The goal was to find, among 10 crystals that contain lanthanum, a crystal with a formation energy of -0.841 eV/atom, give or take 0.100 eV/atom. Candidates were calculated one by one with PBEsol in VASP 6.6.1. The table below shows the volume per atom for every candidate, taken from earlier calculations.

| candidate | volume per atom (Å³) |
|---|---|
| La2AlCu3O6 (C2/m) | 14.726 |
| LaGaPt2Ge (Pmm2) | 19.048 |
| BaLa2HfO6 (R32) | 17.304 |
| LaSmNi2Rh2 (Imm2) | 16.571 |
| RbLaSn2S6 (P4/mmm) | 24.587 |
| La2BiSb3 (Aem2) | 29.979 |
| La2TiInO6 (R-3) | 13.021 |
| NaLaGe2O6 (I-42m) | 10.656 |
| La2YAlO6 (Fm-3m) | 12.773 |
| LaScAl2O6 (R3) | 10.364 |

This rule held for crystals that contain lanthanum in earlier results: those with a larger volume per atom mostly had a higher formation energy. It shaped the order of the search. First came La2AlCu3O6, and its formation energy turned out to be -2.183 eV/atom. Too low, and the search moved to a larger volume per atom, choosing RbLaSn2S6 (24.587 Å³), which gave -0.903 eV/atom. This was the crystal in question, since its value lay within the tolerance of the target.